Question: which of 10 crystals that contain indium has a shear modulus of 57.4 GPa, within 2.0 GPa? The shear modulus is calculated for one candidate at a time with PBEsol+D3 in SIESTA 5.4.2.

Known values of the mean nearest-neighbour distance, from earlier calculations, are as follows.

```
candidate,structure,mean nearest-neighbour distance (Å)
In2TeSe,P6_3mc,2.739
In2SeS,P6_3mc,2.587
In3AsP2,Imm2,2.559
AlInSbP,P3m1,2.491
Ga3InAs4,P-43m,2.483
InSb,zinc blende,2.819
ZnIn2SnO6,R3,2.063
In2HgS4,I-4,2.492
LiInO2,R-3m,2.207
AlInBiP,P3m1,2.513
```

As earlier results for crystals that contain indium show, a larger mean nearest-neighbour distance usually means a lower shear modulus. Candidates are chosen with this in mind.

Run 1: In2SeS, with 18.1 GPa.

Too low. Moving to a smaller mean nearest-neighbour distance, the next candidate is LiInO2 (2.207 Å), which gives 54.8 GPa.

With the result too low, the search moves to ZnIn2SnO6, whose mean nearest-neighbour distance is 2.063 Å, a smaller value. It yields 61.2 GPa.

After three runs, the search ends without a candidate. The guiding rule and the data collected place the required mean nearest-neighbour distance between 2.063 Å and 2.207 Å, and no remaining untried candidate lies there. Closest result: LiInO2, with 54.8 GPa.